We calculate the formation energy of 11 crystals that contain indium with PBEsol in SIESTA, one candidate at a time, until one comes within 0.09 eV/atom of -0.42 eV/atom. For reference, the candidates and their mean nearest-neighbour distances from earlier calculations are:

| candidate | mean nearest-neighbour distance (Å) |
|---|---|
| Al2In4B2Sb3As5 (Amm2) | 2.39 |
| InCu5 (R32) | 2.58 |
| Sc3InN4 (Cmmm) | 2.23 |
| ScInO3 (C2/m) | 2.05 |
| ScIn3O6 (Cm) | 2.08 |
| In4Au (Ccce) | 2.85 |
| InS (I4/mcm) | 2.71 |
| GaIn3Se4 (Cmmm) | 2.88 |
| In2Ge2O7 (C2/m) | 1.85 |
| GaIn3O6 (Cm) | 2.04 |
| GaInSb2 (R3m) | 2.71 |

In earlier results for crystals that contain indium, the formation energy was mostly higher where the mean nearest-neighbour distance was larger. We use that to pick the next candidate.

1. Our first calculation is for In2Ge2O7, with a result of -1.61 eV/atom.
2. Since we fell short, the next choice is Sc3InN4, with a larger mean nearest-neighbour distance of 2.23 Å. Its result is -1.73 eV/atom.
3. This did not go as the rule of thumb suggested: Sc3InN4 took us further from the target, so there is more to it than the mean nearest-neighbour distance. We need to go up, so we try InS, whose mean nearest-neighbour distance of 2.71 Å is larger. The calculation gives -0.50 eV/atom.

The result lies within the tolerance, which makes this crystal the answer.